Which of 9 crystals that contain aluminium has a minimum direct gap of 2.5 eV, within 0.1 eV? I calculate the minimum direct gap candidate by candidate with PBE0 in VASP. The geometries had been relaxed with r2SCAN before I ran these calculations. The candidates and their known mean atomic masses:

```
candidate           mean atomic mass (u)
AlGaSbAs (Cm)                       73.3
ScAl3Ga4N8 (Pm)                     32.3
YSc2AlN4 (Cm)                       32.7
AlIn3N4 (R-3m)                      53.4
Al2GaIn5Se8 (C2)                    83.1
AlAs (zinc blende)                  51.0
AlIn5Sb6 (Cm)                      111.0
AlGa2InSb4 (P3m1)                   96.0
Al3GaP4 (Cm)                        34.3
```

Among crystals that contain aluminium, a higher mean atomic mass has mostly gone with a smaller minimum direct gap in earlier results. I let this guide my choice.

My first calculation is for Al2GaIn5Se8. It gives 1.4 eV.

The value is below the target. I move to AlIn3N4, whose mean atomic mass is lower (53.4 u), and obtain 2.6 eV.

This crystal is the one I was looking for, so the search ends here.